The task is to find the pressure at which Cu3Pt (Cu3Au type) has a change in volume per atom of -1.53 %, within 0.20 %. The calculations are carried out with PBEsol in VASP 6.6.1. The runs are restricted to 3, 6, 9 and 12 GPa, and no other settings can be used.

We start at 6 GPa, which gives -2.80 %. The result is below the target. To find which way to go, we make a second run at 3 GPa, which gives -1.46 %. The target of -1.53 % is met within the tolerance, and the search ends here. An interpolation between the runs suggests that the value would be exactly -1.53 % at roughly 3.16 GPa.